**Finding a crystal with a target formation energy among crystals of space group I4mm**

The aim is to find which of 15 crystals of space group I4mm has a formation energy of -0.437 eV/atom within 0.100 eV/atom. Calculations with LDA in CP2K treat the candidates one after the other. The following table collects the mean nearest-neighbour distance of each candidate as obtained in earlier calculations.

| candidate | mean nearest-neighbour distance (Å) |
|---|---|
| GaMoAs | 2.63 |
| Sn3PbO4 | 2.21 |
| MgSn2PbO4 | 2.08 |
| YScAlN3 | 2.04 |
| ZrTiSn2O6 | 1.99 |
| YScGaN3 | 2.11 |
| Mg4SnTe2S3 | 2.62 |
| SnPb4Te2S3 | 2.86 |
| ZrTiGe2O6 | 1.94 |
| Ge4SnTe2S3 | 2.59 |
| LaMgScO4 | 1.96 |
| CaLaScO4 | 2.02 |
| ZnSnO2 | 2.07 |
| YScBN3 | 1.66 |
| ZrTiAl6 | 2.74 |

We select candidates using earlier results for crystals of space group I4mm, in which a larger mean nearest-neighbour distance mostly accompanies a higher formation energy.

The search begins with Mg4SnTe2S3, which yields -0.954 eV/atom. To bring the value up, we move to SnPb4Te2S3, which has a larger mean nearest-neighbour distance (2.86 Å). Its result is -0.425 eV/atom. SnPb4Te2S3 meets the target with -0.425 eV/atom, after two runs.